**Finding the strain along [100] under uniaxial stress that gives Al2GaN3 (Immm) a chosen mean nearest-neighbour distance**

The question is which strain along [100] under uniaxial stress brings the mean nearest-neighbour distance of Al2GaN3 (Immm) to 2.0248 Å, within 0.0006 Å. Calculations with PBEsol in VASP answer it. The available settings are -0.8, 0, +0.8 and +1.6 %. No others can be run.

Run one is at 0 %. It gives 2.0303 Å.
The value so far is too high. It is known that stretching a crystal usually moves its atoms apart. This points to -0.8 %. The run there gave 2.0248 Å.
The result lies within the tolerance. No further runs are needed.